For Ba2SnO4 (I4/mmm), the question is which strain along [110] under uniaxial stress brings the volume per atom to 16.39 Å³, within 0.01 Å³. Runs with r2SCAN in VASP 6.6.1 settle it. Only a discrete set of settings can be examined here, namely -1, 0, +1 and +2 %.

At 0 %, the starting point, the result is 16.47 Å³. The value so far is too high. Since stretching a crystal usually gives it more volume, the next setting lies on the side that corrects this, and it is -1 %. It gives 16.39 Å³. That is within the tolerance, and the search stops here.